Using VASP with TPSS, I looked for the pressure at which the lattice parameter c of ScAgO3 (P6_3cm) came to 11.3506 Å, allowing a deviation of 0.0060 Å. The calculations could only be run at 0, 2, 4 and 8 GPa.

The starting point was 0 GPa, and the run there gave 11.3825 Å. The result so far was too high, and pressure usually shortens the lattice parameters. That pointed to 2 GPa as the next setting, which gave 11.3496 Å. The result was within the tolerance, which ended the search after two runs. An interpolation between the calculated points gave about 1.94 GPa for exactly 11.3506 Å.